We are looking for a crystal among 10 crystals of three elements with an effective electron mass of 0.54 mₑ, give or take 0.02 mₑ. Each candidate is calculated in turn with GLLB-SC in GPAW. The structures used here come from an earlier relaxation with PBE.

From previous calculations, we already know the minimum direct gap of every candidate. They are listed below.

| candidate | structure | minimum direct gap (eV) |
|---|---|---|
| Zn3Te2S | I-4m2 | 1.76 |
| ZrGe3O8 | C222 | 4.35 |
| Sr3CdF8 | Pm-3m | 8.93 |
| CdHg5Te6 | C2 | 1.14 |
| Ga2CS | R3m | 1.78 |
| Sr2ClF3 | R3m | 10.66 |
| LiYO2 | P2_1/c | 7.65 |
| SnPbO3 | cubic perovskite | 4.13 |
| BaClF | P4/nmm | 9.57 |
| Ge2TeS | Pm | 0.71 |

Among crystals of three elements, a larger minimum direct gap has mostly gone together with a larger effective electron mass in earlier results, which helps guide the choice here.

First up is Zn3Te2S, with an effective electron mass of 0.12 mₑ. Since that falls short, we go for a larger minimum direct gap. BaClF, with a minimum direct gap of 9.57 eV, gives 0.58 mₑ. A linear estimate based on the last two results lands at a minimum direct gap of about 8.89 eV. The nearest remaining candidate, Sr3CdF8 (8.93 eV), gives 0.87 mₑ. Sr3CdF8 does not follow the rule of thumb: its result moved away from the target. So the minimum direct gap is not everything, and we continue. To bring the value down, we choose a crystal with a smaller minimum direct gap, namely SnPbO3 (4.13 eV). The result is 0.29 mₑ. That is too low, so we pick a crystal with a larger minimum direct gap next: LiYO2, whose minimum direct gap is 7.65 eV. It gives 0.53 mₑ. The result falls inside the tolerance, so this crystal is the one we were after.